### Pressure needed for a target maximum zone-centre phonon frequency without LO shift of CaMg2Sb2 (P-3m1)

Task: set the pressure so that the maximum zone-centre phonon frequency without LO shift of CaMg2Sb2 (P-3m1) is 252.9 cm⁻¹, within 2.0 cm⁻¹. Method: PBEsol. Program: Quantum ESPRESSO 7.5. Calculations can be done at 0, 2, 4, 6 and 8 GPa and at no other setting.

The first run, at 0 GPa, gives 244.6 cm⁻¹. Run 1 was at an end of the available range. The value was too low. The search continues on the one remaining side. Setting 2 GPa gives 253.9 cm⁻¹. This lies within the tolerance. The search is complete after two runs. Exactly 252.9 cm⁻¹ lies at about 1.78 GPa, interpolated between the runs.